To find a crystal among 11 crystals that contain sulfur whose minimum direct gap equals 2.30 eV within 0.07 eV, we calculated the minimum direct gap candidate by candidate using revPBE in Elk. Prior to these calculations, the crystal structures were relaxed with PBE. The known values of the mean atomic mass for the candidates are collected in the following table.

```json
[
  {"candidate": "NaLaSO", "structure": "P4/nmm", "mean atomic mass (u)": 52},
  {"candidate": "ZnCdSeS", "structure": "Pmm2", "mean atomic mass (u)": 72},
  {"candidate": "KAg2PS4", "structure": "I-42m", "mean atomic mass (u)": 52},
  {"candidate": "KNa2PS4", "structure": "I-42m", "mean atomic mass (u)": 31},
  {"candidate": "NaYS2", "structure": "R-3m", "mean atomic mass (u)": 44},
  {"candidate": "ZnPbSeS", "structure": "Pmm2", "mean atomic mass (u)": 96},
  {"candidate": "KYS2", "structure": "R-3m", "mean atomic mass (u)": 48},
  {"candidate": "LaAgSO", "structure": "P4/nmm", "mean atomic mass (u)": 74},
  {"candidate": "ZnS", "structure": "P6_3mc", "mean atomic mass (u)": 49},
  {"candidate": "LiYS2", "structure": "R-3m", "mean atomic mass (u)": 40},
  {"candidate": "YAgS2", "structure": "R-3m", "mean atomic mass (u)": 65}
]
```

Earlier results for crystals that contain sulfur link a higher mean atomic mass to a smaller minimum direct gap in most cases, and this tendency served as a guide in choosing among them.

The first candidate, LiYS2, gives a minimum direct gap of 3.01 eV. This is above the target, so we turned to a crystal with a higher mean atomic mass, namely NaLaSO (52 u), which gives 3.26 eV. Against the rule of thumb, NaLaSO yields a value further from the target, so the mean atomic mass alone cannot account for the trend. We continued with the candidates still left. As the value lies above the target, the search continued with ZnCdSeS, which has a higher mean atomic mass of 72 u and gives 1.00 eV. A straight line through the last two results puts the target at a mean atomic mass of about 60 u. Of those left, YAgS2 comes nearest (65 u), and it gives 2.29 eV. With agreement within the tolerance, this crystal is the one sought, found after four runs.